**Finding the share of Sn replaced by Ge that gives SiSn (zinc blende) a target lattice parameter a**

The question is which share of Sn replaced by Ge brings the lattice parameter a of SiSn (zinc blende) to 5.7685 Å within 0.0200 Å. I calculate this with GFN1-xTB in tblite 0.8.0. The available settings are 0, 50, 75 and 100 %, and I have no runs between them.

At 0 %, the first result is 6.0331 Å. At the extreme setting used first, the computed value is too high. The remaining settings lie on a single side, and 75 % is taken next. It gives 5.7676 Å. With this, the search is done. The result is within the tolerance, and it took two runs.